### The shear strain between [110] and [001] at which Pt (fcc) reaches the wanted mean nearest-neighbour distance

For Pt (fcc), we want a mean nearest-neighbour distance of 2.781 Å (within 0.002 Å) and ask which shear strain between [110] and [001] gives it. Calculations with PET-OMat-S in UPET were used to find out. Our choice was restricted to the settings we could actually run, which were 0, +1.2, +2.4 and +3.6 %.

We started at +1.2 % and got 2.794 Å. This is too high, and one run cannot tell us which way to go, so we tried +3.6 % next. It gives 2.771 Å.

A straight line through the last two runs reaches the target at about +2.6 %. The nearest setting we can use is +2.4 %, and it gives 2.782 Å. That lies within the tolerance of the target, so no more runs are needed.